For W2TeSe3 (P3m1), the minimum direct gap depends on the strain along [11-20] under uniaxial stress. The search seeks a minimum direct gap of 1.311 eV, within 0.009 eV. The calculations use VASP 6.6.1 with rev-vdW-DF2. The possible settings are -3, -2, -1 and 0 %. Values between them were not calculated.

At 0 %, the first result is 1.128 eV. A result that is too low at an extreme setting leaves settings on one side only. The search therefore continued with -2 %. This run gave 1.248 eV.

By a linear estimate, the target lies at about -3.0 %. The run is made at -3 %, the nearest possible setting. It yields 1.315 eV. This is close enough to the target. The search took three runs in all.

The following table summarizes the runs. Their order is the order in which they were made.

| strain (%) | minimum direct gap (eV) |
|---|---|
| 0 | 1.128 |
| -2 | 1.248 |
| -3 | 1.315 |